Calculations with vdW-DF-C09 in SIESTA, done one candidate at a time, were used to find which of 11 crystals that contain bismuth has a formation energy of -2.726 eV/atom, within 0.100 eV/atom.

Each candidate already has a calculated volume per atom from earlier work. These are the values:

```
candidate           volume per atom (Å³)
PdBi2 (I4/mmm)                     24.60
Mg10GeBi (C2)                      22.64
LiBi (P4/mmm)                      23.69
NaTi2BiO6 (P4/mmm)                 11.64
BaPd2Bi2 (P4/mmm)                  26.93
AgBiS2 (Amm2)                      22.48
Li2BiSbS4 (Pmma)                   20.95
Bi2Sb2S3 (R-3m)                    27.00
BiSe (wurtzite)                    30.95
Sr2TaBiO6 (P2_1/c)                 14.87
AuBiS2 (Amm2)                      21.65
```

In crystals that contain bismuth, the volume per atom and formation energy have mostly moved together in earlier results: a larger volume per atom, a higher formation energy. That is used to pick the next candidate. Starting with AgBiS2, the formation energy comes out as -0.289 eV/atom. Too high, so next a crystal with a smaller volume per atom: NaTi2BiO6 (11.64 Å³), which gives -2.671 eV/atom. That is close enough to -2.726 eV/atom to be within the tolerance, so this crystal is the one sought.